I wanted the biaxial strain in the (100) plane at which NbN (I4_1md) has an in-plane stress of 9.6 GPa, to within 1.0 GPa. To find it, I ran PET-OMat-S in UPET. I have -2, -1, +1 and +2 % to choose from when setting up runs, and nothing in between.

First run: -2 %, result -14.8 GPa. The result so far is too low. Since more stretching needs more tensile stress, I moved to -1 %, which gives -7.1 GPa. The linear estimate from the last two points is about +1.2 %. I ran the closest available setting, +1 %, and got 6.4 GPa. That step went the right way but not far enough, so I went further, to +2 %. It gives 12.4 GPa. I stopped here without a setting that works. The neighbours +1 % and +2 % give results on either side of 9.6 GPa, and neither falls within the tolerance. +2 % comes closest with 12.4 GPa. Interpolating linearly between them gives about +1.5 %.